At which biaxial strain in the (0001) plane does the volume per atom of Si3GeO8 (P3) reach 16.52 Å³, within 0.02 Å³? We answer this with PBE calculations in VASP 6.6.1. The calculations can be set up for the following settings and no others: -1.5, -1, -0.5 and 0 %.

Starting at 0 % gives 16.66 Å³. It is known that stretching a crystal usually gives it more volume. The value so far is too high, so the next run uses -0.5 %, with a result of 16.51 Å³. The deviation from the target of 16.52 Å³ is within the tolerance, so no further runs are needed.